For ScAlIn2N4 (P-42m), the maximum gap near the Fermi level is to reach 1.38 eV, within 0.02 eV. The share of In replaced by Cd needed for this is found with PBE calculations in the unnamed code. Runs are available only at 0, 6.25, 12.5 and 25 %.

A first run is made at 25 %. The result is 0.96 eV.

Too low a result at the end of the range leaves only one direction open. The first run gave such a result. The next run therefore uses 12.5 %. It yields 1.06 eV.

The direction was right, but the step was too small. A run further on, at 0 %, gives 1.38 eV.

The result is close enough to the target. The search took three runs.